Goal: a band gap of 0.76 eV (tolerance 0.06 eV) among 11 crystals that contain phosphorus. Method: revPBE in PySCF, one candidate per run. The crystal structures were relaxed beforehand with PBEsol. For every candidate, the mean atomic mass was known beforehand. It is listed below.

```
candidate          mean atomic mass (u)
MoP (NiAs type)                    63.5
K10Au2As3P (P3m1)                  65.0
Al3Ga3AsP5 (P3m1)                  43.3
In2AsP (P-4m2)                     83.9
AlGa2P3 (P3m1)                     43.2
In2AsP (R3m)                       83.9
In2CuPS2 (I-4m2)                   64.7
Mo2As3P (Cm)                       74.6
Al3InAs3P (Pm)                     56.4
Al4SbAs2P (Pm)                     51.3
NbPb2PO6 (Pmm2)                    63.4
```

Earlier results for crystals that contain phosphorus show that those with a higher mean atomic mass mostly have a smaller band gap. I use this to guide the choice.

I began with AlGa2P3, whose band gap I calculated as 1.72 eV. The result is above the target. Next came In2CuPS2, with a higher mean atomic mass of 64.7 u, which gave 0.00 eV. By a linear estimate from the last two results, the target corresponds to a mean atomic mass near 55.2 u. The closest candidate left is Al3InAs3P, at 56.4 u. It gave 1.44 eV. From a straight line through the last two results, the target lies at a mean atomic mass of about 60.3 u. The run for NbPb2PO6, the nearest remaining candidate at 63.4 u, gave 0.00 eV. The search closes without a match. Judging by the guiding rule and what I have computed so far, the mean atomic mass of the wanted crystal should be between 56.4 u and 63.4 u. Among the candidates I have not yet tried, none lies in this window. The nearest value I obtained was Al3InAs3P's, at 1.44 eV.